The band gap of Li4PbSe2I2 (P4/mmm) should reach 1.257 eV, within 0.010 eV. The strain along [100] under uniaxial stress needed for this is found by HSE06@PBE calculations in GPAW. Before the calculations, each structure was relaxed with PBE. The available settings are limited to 0, +1.2, +2.4 and +3.6 %.

The first run, at +1.2 %, gives 1.384 eV. Since the value is too high and one point gives no direction, +3.6 % is tried next, giving 1.251 eV. This is within tolerance of the target, 1.257 eV, and the search ends after two runs.